The question was which of 11 crystals of space group P4/mmm has a net spin moment per atom of 0.21 μB, within 0.04 μB. The net spin moment per atom was calculated with PBEsol in VASP 6.6.1, for one candidate at a time. All structures used here had first been relaxed with PBE.

For each candidate the density of states near the Fermi level was known beforehand from earlier calculations, as shown in the following table.

```
candidate  DOS within 0.2 eV of the Fermi level (states/eV per atom)
CoAu                                                            1.31
SrFeSe2N                                                        0.96
Fe2Ni2N                                                         0.91
ZrCrRu2                                                         1.10
SrFeS2N                                                         0.79
YTiAl2O6                                                        0.28
La2AlFeO6                                                       0.27
AlFeBi2O6                                                       0.33
LaV2AgO6                                                        0.33
LaCrSO2                                                         0.38
Mn4Zn3Au                                                        0.64
```

For crystals of space group P4/mmm, a higher density of states near the Fermi level has been found in earlier results to go mostly with a larger net spin moment per atom. The choice was guided by this.

A value of 1.73 μB was obtained for Mn4Zn3Au, the first candidate.

Too high a result was obtained, and the next candidate, La2AlFeO6, was picked for its lower density of states near the Fermi level of 0.27 states/eV per atom. Its result is 0.23 μB.

The target is met by La2AlFeO6, which gave 0.23 μB. The search took two runs.